# Finding a crystal with a set minimum direct gap among crystals that contain gallium

The aim is to find, among 9 crystals that contain gallium, a crystal with a minimum direct gap of 4.92 eV, to within 0.20 eV. Each candidate is calculated in turn with HSE06 in the unnamed plane-wave code. Structures had been relaxed with r2SCAN prior to these runs. Below, I list the known mean atomic mass of every candidate.

<table>
<tr><th>candidate</th><th>structure</th><th>mean atomic mass (u)</th></tr>
<tr><td>Mg2GaIn3O8</td><td>R-3m</td><td>42.2</td></tr>
<tr><td>GaAgTe2</td><td>I-42d</td><td>108.2</td></tr>
<tr><td>GaInS3</td><td>P6_3/mmc</td><td>56.1</td></tr>
<tr><td>GaIn5SbP5</td><td>Pmm2</td><td>76.7</td></tr>
<tr><td>LaYGa2O6</td><td>I-42m</td><td>46.3</td></tr>
<tr><td>GaInO3</td><td>R32</td><td>46.5</td></tr>
<tr><td>Ga2TeS2</td><td>I4_1md</td><td>66.2</td></tr>
<tr><td>Al3Ga2As5</td><td>R3m</td><td>59.5</td></tr>
<tr><td>VGa3O7</td><td>R3m</td><td>33.8</td></tr>
</table>

Within crystals that contain gallium, earlier results link a higher mean atomic mass to a smaller minimum direct gap in most cases. I let this steer the search. My first run is for GaAgTe2. The minimum direct gap is 1.18 eV. That is too low, so I turn to a crystal with a lower mean atomic mass: Al3Ga2As5, at 59.5 u. It gives 1.90 eV. Below the target, so the next candidate should have a lower mean atomic mass. VGa3O7, at 33.8 u, gives 5.01 eV. That puts it within the tolerance of the target, so this is the crystal sought, found after three runs.